### Locating the strain along [1-100] under uniaxial stress at which Sc2AlN3 (P-3m1) attains a target volume per atom

This search seeks the strain along [1-100] under uniaxial stress for which Sc2AlN3 (P-3m1) has a volume per atom of 10.39 Å³, with a tolerance of 0.01 Å³. Each run is an rSCAN calculation performed in VASP. Calculations are available only at the following settings: 0, +1, +2 and +3 %.

The initial setting is 0 %. This gives 10.33 Å³. The result up to this point is too low. Given that stretching a crystal usually gives it more volume, the setting +2 % is examined next. It gives 10.45 Å³.

A linear estimate from the last two runs places the target near +1.0 %. The closest setting available is +1 %, which yields 10.39 Å³. This value satisfies the tolerance, and the search therefore ends.